## Matching a set shear modulus within crystals of space group Cmmm

We look among 14 crystals of space group Cmmm for one whose shear modulus is 33.53 GPa, to within 5.00 GPa. Each candidate is calculated separately with PET-OMat-S in UPET. Here is the volume per atom of each candidate, known from earlier calculations:

```
candidate  volume per atom (Å³)
NbGaO4                     11.4
Al3Sn                      19.8
Ti3NiSi8                   15.7
VMoSi4                     13.3
TiNbMn2O8                  11.0
Fe2CoSn3                   17.8
Co2NiRu3                   12.3
NbMoSi4                    14.2
Ta3NbC4                    11.3
ZrInCdNi2                  17.4
WMoSi4                     13.6
YRh2ReSi2                  16.5
Ta3WO8                     12.2
SrAl3Ga                    21.9
```

In earlier results for crystals of space group Cmmm, volume per atom and shear modulus mostly move in opposite directions: a larger volume per atom, a lower shear modulus. That tells us where to look.

The first run, for TiNbMn2O8, gives 91.02 GPa. The result is above the target, so we move to a larger volume per atom. NbMoSi4 has 14.2 Å³ and gives 134.32 GPa. The rule of thumb fails for NbMoSi4: its result moves away from the target. The volume per atom is not the whole story, and we keep going. Since that is too high, we pick a crystal with a larger volume per atom, namely SrAl3Ga at 21.9 Å³. It gives 24.39 GPa. Too low. So next a crystal with a smaller volume per atom: Fe2CoSn3, whose volume per atom is 17.8 Å³. It gives 33.88 GPa. This crystal meets the condition, and the search ends here.